I have 13 crystals that contain germanium to choose from, and I want one with a band gap of 2.6 eV within 0.2 eV. I compute the band gap for one candidate at a time, with WC in SIESTA 5.4.2. All structures were relaxed beforehand with LDA, and I kept them fixed for the calculations reported here. The mean atomic mass of each candidate is already known and is listed below.

| candidate | mean atomic mass (u) |
|---|---|
| BeGeAs2 (R3m) | 57.9 |
| LiBe2Ge2 (P4/nmm) | 34.0 |
| MgGeN2 (Pna2_1) | 31.2 |
| Li4SiGe3O10 (P1) | 24.1 |
| Li2SiGeO5 (Cc) | 21.6 |
| Be2CdGe2 (P4/nmm) | 55.1 |
| Li2Ge2O5 (Ccc2) | 26.6 |
| SiGe3 (P6_3mc) | 61.5 |
| Si3GeSnC3 (Pm) | 39.0 |
| Li4Si3GeO10 (P1) | 19.1 |
| Be2Ge2Pb (P4/nmm) | 74.1 |
| CaBe2Ge2 (P4/nmm) | 40.7 |
| Ge3N4 (P31c) | 39.1 |

Earlier results for crystals that contain germanium indicate that the band gap tends to be smaller when the mean atomic mass is higher, so I chose candidates with this in mind. I started with SiGe3. Its band gap comes out as 0.3 eV. The value is below the target. I therefore chose Ge3N4, with its lower mean atomic mass of 39.1 u, and got 2.5 eV. With this result, I have found the crystal I was looking for, after two runs.